The aim is to find the biaxial strain in the (0001) plane at which the minimum direct gap of AlGa5As6 (P3m1) reaches 0.66 eV, to within 0.02 eV. This is answered with PBEsol calculations in VASP. Only the settings -2.4, -1.2, 0, +1.2 and +2.4 % are available for these runs.

At 0 %, the starting point, the result is 0.57 eV. That is too low, but which way to go is not yet known from one run. A trial at −2.4 % gives 0.71 eV.

Fitting a straight line to the last two results puts the target at roughly −1.5 %. The closest setting that can be used is −1.2 %, and it gives 0.65 eV. The result is within tolerance, which concludes the search.

All runs discussed in this section are collected in the table below, in chronological order.

\begin{tabular}{lr}
\hline
strain (\%) & minimum direct gap (eV) \\
\hline
0 & 0.57 \\
-2.4 & 0.71 \\
-1.2 & 0.65 \\
\hline
\end{tabular}